### Finding the pressure at which TaNb2VO10 (Pm) reaches a chosen density

For TaNb2VO10 (Pm), the question is what pressure gives a density of 5.081 g/cm³, within 0.020 g/cm³. Runs at different settings were calculated in SIESTA with PBE+U. Calculations can only be carried out at the following settings: 0, 4, 8 and 12 GPa.

The search starts at 0 GPa, where the result is 4.961 g/cm³. Because pressure raises the density, and the value at this point is too low, it makes sense to move to 4 GPa. This run gave 5.090 g/cm³. This is within the tolerance of the target, so the search ends here.